# Finding the pressure that gives SrMnSn (P4/nmm) the wanted volume per atom

At what pressure does SrMnSn (P4/nmm) reach a volume per atom of 28.412 Å³, within 0.080 Å³? To find out, I run calculations with GAM in VASP. Runs are possible only at the following settings: 0, 0.5, 1, 1.5 and 2 GPa.

Starting at 2 GPa, the calculation gives 28.100 Å³.

The value so far is too low. Since pressure lowers the volume per atom, the next run moves to 1.5 GPa, which gives 28.466 Å³.

With this result inside the tolerance, the search is complete after two runs.